The biaxial strain in the (100) plane at which the minimum direct gap of Sc5InN6 (C2/m) reaches 1.621 eV, within 0.007 eV, is determined from calculations with r2SCAN in VASP 6.6.1. All calculations were performed on structures previously relaxed with PBEsol. Runs can be carried out at -1, -0.5, 0, +0.5 and +1 % and at no other settings.

The search is started at -0.5 %, which yields 1.590 eV. The result falls short of the target. The direction of change cannot be inferred from one run alone, so a second run is made at 0 %. It gives 1.624 eV. This result meets the target within the tolerance. The search was accordingly concluded, two runs having been made in all.